This brief records a search for the pressure that brings the lattice parameter c of In3Ni2Au (Cccm) to 8.88 Å, to within 0.01 Å, using PBEsol as implemented in VASP. The runs were restricted to 0, 2.5, 5 and 7.5 GPa, and no other settings can be evaluated.

At 0 GPa, the initial calculation yields 8.95 Å. At this stage the result is too high. It is known that pressure usually shortens the lattice parameters. The search therefore moves to 5 GPa, where the value is 8.81 Å. A straight line through the last two runs reaches the target at about 2.5 GPa. The nearest available setting, 2.5 GPa, gives 8.88 Å. The target is thereby reached within the tolerance, which ends the search after a total of three runs.